Shear strain between [11-20] and [0001] as a means of setting the maximum zone-centre phonon frequency without LO shift of BaSi2 (CdI2 type)

The aim is to determine the shear strain between [11-20] and [0001] for which BaSi2 (CdI2 type) attains a maximum zone-centre phonon frequency without LO shift of 392.2 cm⁻¹, within a tolerance of 0.4 cm⁻¹. The calculations are carried out in the unnamed code with PBE. Calculations are available only at the following settings: 0, +1.5, +3 and +4.5 %.

At 0 %, the initial calculation yields 389.8 cm⁻¹. At the extreme setting used first, the value was too low. This leaves only the settings on one side to be tried. The run at +1.5 % gives 392.4 cm⁻¹. This is close enough to the target of 392.2 cm⁻¹ to satisfy the tolerance. The search therefore ends, having required two runs.